At which biaxial strain in the (0001) plane does the minimum optical phonon frequency of TiMoN2 (P6_3/mmc) reach 126.9 cm⁻¹, within 0.6 cm⁻¹? We answer this with PET-OMat-S calculations in UPET. We pick the answer from -3, -2, -1 and 0 %, because those are the only settings we can run.

At -1 %, the first calculation yields 123.7 cm⁻¹. The value is too low. With only one run we cannot tell the direction, so a second run at 0 % follows and gives 121.1 cm⁻¹.

A straight line through the last two runs reaches the target at about -2.2 %. The nearest available setting is -2 %, which gives 127.0 cm⁻¹. This lies within the tolerance, so the search stops here after three runs.